# Finding the share of Sb replaced by Bi that gives GaSb (zinc blende) a set volume per atom

Task: find the share of Sb replaced by Bi at which the volume per atom of GaSb (zinc blende) reaches 29.1 Å³ within 0.2 Å³, using r2SCAN calculations in the unnamed code. The search is restricted to the settings 0, 25, 50, 75 and 100 %.

First, at 100 %, the result is 32.1 Å³. With the extreme setting the value is too high, which leaves settings on one side only. 75 % comes next and gives 31.2 Å³. The last two runs, joined by a straight line, point to about 17 %. At 25 %, the closest available, the result is 29.6 Å³. A straight line through the last two runs reaches the target near 9 %. The nearest available setting, 0 %, gives 28.8 Å³. The target 29.1 Å³ lies between the results for 0 % and 25 %, but neither is within the tolerance. Closest is 0 %, with 28.8 Å³. A straight line between the two reaches the target at about 9 %.

Here are the runs in the order they were carried out.

```
share replaced (%)  volume per atom (Å³)
100                                 32.1
75                                  31.2
25                                  29.6
0                                   28.8
```